Target: a strain normal to the plane of 1.8 % (tolerance 0.2 %) for Co3SnC (Pm-3m), adjusted through the biaxial strain in the (001) plane. Method: PBE, GPAW. The computed settings are restricted to -2.4, -1.2, +1.2 and +2.4 %.

The initial calculation at +2.4 % yields -1.6 %. The value obtained so far is too low, and a crystal that is stretched in a plane usually gets thinner across it. The search therefore moved to +1.2 %, where the result is -0.8 %. A linear estimate based on the last two runs gives about -2.7 %. Of the available settings, -2.4 % is closest. It yields 1.9 %. This meets the target within the tolerance, so the search terminates.